### Minimum direct gap of crystals that contain indium: screening for a target value

One candidate at a time, PBEsol+D3 calculations in GPAW 26.7.0 are used to find which of 15 crystals that contain indium reaches a minimum direct gap of 0.29 eV, to within 0.05 eV. The calculations used structures previously relaxed with r2SCAN. The mean atomic mass, already known, is listed for each candidate:

| candidate | structure | mean atomic mass (u) |
|---|---|---|
| AlInP2 | I-42d | 50.9 |
| InCd2CuS4 | I-42m | 66.4 |
| In2O3 | Ia-3 | 55.5 |
| NaInSe2 | R-3m | 73.9 |
| In2O3 | R-3c | 55.5 |
| ZnInAsTe | R3m | 95.7 |
| AlGaIn4P6 | Cm | 61.8 |
| Be2InCuS4 | I-42m | 40.6 |
| Al3InP4 | P-4m2 | 40.0 |
| AlIn3AsP3 | P3m1 | 67.4 |
| Al3InAsP3 | Pmm2 | 45.5 |
| ZnInPTe | R3m | 84.7 |
| InAlSb2 | R3m | 96.3 |
| GaInS3 | R3c | 56.1 |
| InAlN2 | I-42d | 42.5 |

For crystals that contain indium, a higher mean atomic mass has mostly been found together with a smaller minimum direct gap in earlier results. The next candidate was selected on this basis.

The search begins with Al3InP4, which gives 1.46 eV. Too high. Next is ZnInPTe, whose mean atomic mass is higher (84.7 u). Result: 0.41 eV. A straight line through the last two results puts the target at a mean atomic mass of about 89.8 u. Of those left, ZnInAsTe comes nearest (95.7 u) and gives 0.18 eV. Search closed without a match. From the results so far and the rule used to guide the search, the wanted crystal is expected to have a mean atomic mass between 84.7 u and 95.7 u, but none of the untried candidates falls in that range. The closest result was obtained for ZnInAsTe, at 0.18 eV. Runs made: three runs.